The question here is which shear strain between [010] and [100] sets the band gap of Si7SnC8 (Pm) to 2.16 eV, within 0.02 eV, and we answer it with HSE06@PBE calculations in GPAW. A relaxation with PBEsol provides the crystal structures used here. Only the settings 0, +1.5, +3 and +4.5 % are open to calculation.

Our first run uses 0 % and returns 2.46 eV. A first result above the target at the outermost setting leaves only one direction open. The search therefore turns to +1.5 % and finds 2.41 eV. The last step goes the right way but not far enough, so we continue to +3 % and obtain 2.28 eV. A straight line through the two latest results crosses the target near +4.4 %. We therefore calculate at +4.5 %, the nearest setting, and get 2.15 eV. The result meets the target within the tolerance, and the search stops after four runs.